# Target volume per atom among crystals of space group P-1

Target: a volume per atom of 23.09 Å³ ± 0.90 Å³, sought among 16 crystals of space group P-1. Each candidate is a separate PBEsol calculation in GPAW.

The table below gives the known mean atomic mass for every candidate.

| candidate | mean atomic mass (u) |
|---|---|
| Na4TiO4 | 23 |
| Hf4ZnAlGa5Ag | 105 |
| VCdAsO6 | 37 |
| Cd3AuP6 | 72 |
| RbAuIBr2 | 114 |
| WSnTe2Se2 | 119 |
| Ge2Sb2Te5 | 114 |
| Na4SiO4 | 20 |
| Ba2LaRuO6 | 61 |
| Mg2ZnNiF8 | 27 |
| SrCaMg2O8 | 25 |
| Tl2SiSe3 | 112 |
| Na3Y3Se2S4 | 52 |
| RhSb2Se8 | 89 |
| Cs2SiTe4 | 115 |
| Li9Al4 | 13 |

Among crystals of space group P-1, a higher mean atomic mass has mostly gone with a larger volume per atom in earlier results. The search used this as a guide.

1. Starting with SrCaMg2O8, the calculated volume per atom is 11.48 Å³.
2. With the result too low, the next choice is Cd3AuP6, which has a higher mean atomic mass (72 u). The calculation gives 20.17 Å³.
3. Draw a straight line through the last two results. It reaches the target near a mean atomic mass of 88 u. The closest remaining candidate is RhSb2Se8 (89 u), and it gives 23.29 Å³.

As this is close enough to the target of 23.09 Å³, no further crystals were examined.